Screening crystals of space group P3m1 for a target mean nearest-neighbour distance

Among 10 crystals of space group P3m1, a crystal with a mean nearest-neighbour distance of 2.443 Å, within 0.020 Å, was sought. Candidates were calculated one after another using LDA in CP2K 2026.2. Each candidate is listed below with its mean atomic mass, which was known before the search.

| candidate | mean atomic mass (u) |
|---|---|
| Al2CuSnS5 | 44.1 |
| GaInN2 | 53.1 |
| InBAs2 | 68.9 |
| InBSb2 | 92.3 |
| SnPbSeC | 104.2 |
| InBP2 | 46.9 |
| Zn4TeSe3 | 78.3 |
| Zn8SeS7 | 51.7 |
| SiGe5Sn2 | 78.6 |
| SiGe8C7 | 43.3 |

Candidates were picked using a trend seen in earlier results for crystals of space group P3m1, where those with a higher mean atomic mass mostly showed a larger mean nearest-neighbour distance. The search began with Al2CuSnS5, whose mean nearest-neighbour distance came out as 2.411 Å. The value was too low. The search moved to a higher mean atomic mass with InBP2 (46.9 u), which gave 2.111 Å. Against the rule of thumb, the value for InBP2 lay further from the target, so mean atomic mass was not all that counted. More candidates followed. Since the last result fell short of the target, SiGe5Sn2 was tried next, as its mean atomic mass of 78.6 u was higher. It gave 2.454 Å. The target was met by SiGe5Sn2, at 2.454 Å, after three runs in total.